**Screening crystals of space group Cm for a specified minimum optical phonon frequency**

To find a crystal with a minimum optical phonon frequency of 34.9 cm⁻¹, within 4.0 cm⁻¹, among 13 crystals of space group Cm, the candidates are calculated successively with PET-OMat-S in UPET 0.3.1. Previous calculations supply the following values of the bulk modulus for the candidates.

```
candidate,bulk modulus (GPa)
CdCu3O4,111
Al6PN5,156
HfTi7Si8,145
Ge2SnTe2Se,29
WMo2C3,355
TaNb2AsP2,183
Ni3Sn2Sb2,98
AlGa5N6,172
GaSb2AsP2,19
Fe3Ni3Se4,81
Ga3Sn,42
Zr2TaCo3,149
YSc4B2N7,117
```

Previous results for crystals of space group Cm indicate that the minimum optical phonon frequency is mostly higher where the bulk modulus is higher. This relation informs the selection.

WMo2C3 is calculated first and gives 202.2 cm⁻¹.

This result is too high, so a crystal with a lower bulk modulus is taken next: Fe3Ni3Se4, with a bulk modulus of 81 GPa. It gives 66.2 cm⁻¹.

The result lies above the target. A candidate with a lower bulk modulus is therefore selected, namely GaSb2AsP2, at 19 GPa, and its calculation yields 33.3 cm⁻¹.

This crystal is therefore the one sought, and the search ends.